### Which biaxial strain in the (001) plane gives Gd2SiGe (Amm2) the Fermi velocity we want?

At which biaxial strain in the (001) plane does the Fermi velocity of Gd2SiGe (Amm2) reach 3.361 ×10⁵ m/s, to within 0.010 ×10⁵ m/s? Calculations with PBEsol in VASP can answer that. Not every setting is open to calculation. Runs can be carried out at -1.6, -0.8, 0, +0.8 and +1.6 % only.

Starting at 0 %, the calculation gives 3.287 ×10⁵ m/s.

This lies below the target. A second run at −1.6 % is needed to find the direction, and it gives 3.443 ×10⁵ m/s.

Drawing a straight line through the last two results points to roughly −0.76 %. The closest setting on offer, −0.8 %, yields 3.360 ×10⁵ m/s.

With that, the target of 3.361 ×10⁵ m/s is met within the tolerance after three runs.